**Controlling the Young's modulus of AgBr (rock salt) by share of Ag replaced by Cu**

Calculations with PBEsol in VASP serve to find the share of Ag replaced by Cu that brings the Young's modulus of AgBr (rock salt) to 31.6 GPa, to within 0.7 GPa. Calculations are available only at 0, 25, 50, 75 and 100 %, so the answer must be chosen from these settings.

At 50 %, the starting point, the result is 34.1 GPa. The result lies above the target, but one run cannot tell which way the setting should move. A run at 25 % gives 31.7 GPa. This agrees with the target of 31.6 GPa within the tolerance, so the search ends after two runs.